Out of 13 films with (100) faces, I want one whose minimum direct gap comes to 3.264 eV within 0.100 eV. The calculations use PBEsol in VASP, and I do them for one candidate at a time.

The candidates and their mean nearest-neighbour distances, taken from earlier calculations, are listed below.

```json
[
  {"candidate": "Ag2Se(100)", "crystal structure": "Cmcm", "film": "9.2 Å", "mean nearest-neighbour distance (Å)": 2.53},
  {"candidate": "SrHf2PbO6(100)", "crystal structure": "I-42m", "film": "5.7 Å", "mean nearest-neighbour distance (Å)": 2.05},
  {"candidate": "MgZn2Te2Se(100)", "crystal structure": "Imm2", "film": "8.5 Å", "mean nearest-neighbour distance (Å)": 2.53},
  {"candidate": "ZnCl2(100)", "crystal structure": "Pna2_1", "film": "12.8 Å", "mean nearest-neighbour distance (Å)": 2.21},
  {"candidate": "Ba2PbAs2(100)", "crystal structure": "Cmc2_1", "film": "4.5 Å", "mean nearest-neighbour distance (Å)": 2.96},
  {"candidate": "Al2Ga3Sb5(100)", "crystal structure": "Imm2", "film": "4.3 Å", "mean nearest-neighbour distance (Å)": 2.61},
  {"candidate": "SiO2(100)", "crystal structure": "I4_1/amd", "film": "3.5 Å", "mean nearest-neighbour distance (Å)": 1.69},
  {"candidate": "GaNO4(100)", "crystal structure": "I-4", "film": "9.1 Å", "mean nearest-neighbour distance (Å)": 1.43},
  {"candidate": "AgBiTeO(100)", "crystal structure": "P4/nmm", "film": "8.1 Å", "mean nearest-neighbour distance (Å)": 2.44},
  {"candidate": "Bi2SO2(100)", "crystal structure": "I4/mmm", "film": "3.8 Å", "mean nearest-neighbour distance (Å)": 2.25},
  {"candidate": "Mg3TeSeS(100)", "crystal structure": "Imm2", "film": "10.7 Å", "mean nearest-neighbour distance (Å)": 2.52},
  {"candidate": "BaSrHfTiO6(100)", "crystal structure": "I-4", "film": "5.7 Å", "mean nearest-neighbour distance (Å)": 2.01},
  {"candidate": "MgZn3S4(100)", "crystal structure": "Pmn2_1", "film": "9.6 Å", "mean nearest-neighbour distance (Å)": 2.30}
]
```

Earlier results for films with (100) faces show that those with a larger mean nearest-neighbour distance mostly have a smaller minimum direct gap. This relation guides the choice among the candidates.

1. For Bi2SO2(100), the first candidate, I get 1.681 eV.
2. Below the target, so next comes SiO2(100), whose mean nearest-neighbour distance is smaller at 1.69 Å. It gives 5.129 eV.
3. A linear estimate from the last two results points to a mean nearest-neighbour distance near 1.99 Å. The closest remaining crystal is BaSrHfTiO6(100), at 2.01 Å, which gives 3.618 eV.
4. A straight line through the last two points gives a target mean nearest-neighbour distance of roughly 2.08 Å. Among those left, SrHf2PbO6(100) is closest at 2.05 Å, and its result is 3.812 eV.
5. The rule of thumb fails for SrHf2PbO6(100), whose result is further from the target. I note that mean nearest-neighbour distance is not decisive and go on. Since the result is above the target, I picked a crystal with a larger mean nearest-neighbour distance: ZnCl2(100), at 2.21 Å. It gives 3.211 eV.

That is within tolerance of the target, so this is the crystal the search was for.